## The volume per atom of LiH (rock salt) as a function of strain along [110] under uniaxial stress, with a search for a target value

I look for the strain along [110] under uniaxial stress at which the volume per atom of LiH (rock salt) comes to 7.876 Å³, within 0.020 Å³, using PBE in VASP. I can give results for -3, -1.5, 0, +1.5 and +3 % only, since these are the settings at which runs are possible.

My first run is at 0 % and yields 7.986 Å³. The last result was too high. Since stretching a crystal usually gives it more volume, the target lies toward -3 %, and that run gave 7.775 Å³. A straight line through the last two runs reaches the target at about -1.6 %. The nearest available setting is -1.5 %, which gives 7.880 Å³. That is close enough to the target of 7.876 Å³, and the search ends here.